### Matching a required band gap within crystals of space group R3m

We calculate the band gap of 14 crystals of space group R3m one by one with revTPSS in VASP 6.6.1 until one lands within 0.07 eV of 1.82 eV.

The following table gives the formation energy of the candidates, taken from earlier calculations.

| candidate | formation energy (eV/atom) |
|---|---|
| Y3AlInN5 | −1.19 |
| BaSrIN | −1.16 |
| Al4SbAs2P | −0.35 |
| Si11Ge3 | 0.01 |
| VGe2Sb | 0.14 |
| Al2AsP | −0.51 |
| Ge4Sn3C | 0.33 |
| Ge2Sn3C3 | 0.68 |
| BePbAs2 | 0.09 |
| Mg4TeSe3 | −1.20 |
| Si3Ge4Sn3 | 0.11 |
| Al2SbAs | −0.23 |
| CdPb4Te4Se | −0.39 |
| SiC | −0.37 |

For crystals of space group R3m, earlier results link a higher formation energy to a smaller band gap in most cases, and the search follows this trend.

1. The first calculation, for Al2SbAs, returns a band gap of 0.66 eV.
2. To raise the value, we pick a crystal with a lower formation energy, Y3AlInN5 at −1.19 eV/atom. It gives 0.98 eV.
3. The value undershoots, so we select Mg4TeSe3, whose formation energy of −1.20 eV/atom is lower. This gives 1.81 eV.

This crystal meets the target of 1.82 eV, so the search ends after three runs.